Among 11 crystals that contain phosphorus, we want one whose band gap is 1.2 eV, within 0.1 eV. The band gap comes from HSE06 calculations in VASP 6.6.1, one crystal at a time. We did not relax the structures with the same method. The relaxation was done before, with PBE. Each candidate has a known mean atomic mass. You find it in the following table.

\begin{tabular}{lrr}
\hline
candidate & structure & mean atomic mass (u) \\
\hline
AlSbAsP & P3m1 & 64 \\
LiHgP & half-Heusler & 80 \\
Al3InAs2P2 & Pm & 51 \\
TaNbP2 & Cm & 84 \\
K2Sn2SbP & P3m1 & 78 \\
Al2AsP & P2\_1/m & 40 \\
InBPN & P3m1 & 43 \\
Ca2PbP2 & P-4m2 & 70 \\
Al5GaSb3As2P & Pm & 63 \\
AlGaIn2AsP3 & Pmm2 & 62 \\
In3AsP2 & P3m1 & 80 \\
\hline
\end{tabular}

For crystals that contain phosphorus, earlier results show that a higher mean atomic mass mostly goes with a smaller band gap. We use this to pick the next candidate.

For Al3InAs2P2, the first candidate, the band gap is 1.8 eV.

Too high. We move to a higher mean atomic mass and choose AlSbAsP, whose mean atomic mass is 64 u. The result is 0.4 eV.

We draw a straight line through the last two results. It points to a mean atomic mass of about 57 u. The closest remaining crystal is AlGaIn2AsP3 (62 u). Its result is 1.7 eV.

The result is too high, so we go to a higher mean atomic mass. The next candidate is Al5GaSb3As2P (mean atomic mass 63 u). We get 1.2 eV.

This matches the target of 1.2 eV. The search ends here.